I looked for the strain along [001] under uniaxial stress at which the minimum direct gap of TaPb2AsO6 (Amm2) reaches 1.313 eV, within 0.020 eV, by calculating it with PBEsol in GPAW. Only -2, -1, 0, +1 and +2 % can be used as settings.

At 0 %, the first calculation yields 1.397 eV. Because the result is too high and a single point gives no direction, the next run was at +1 %. It yields 1.482 eV. A linear estimate from the last two points gives about -1.0 %, so I chose the nearest available setting, -1 %. This yields 1.313 eV. This is within the tolerance of the target, so I stopped the search here.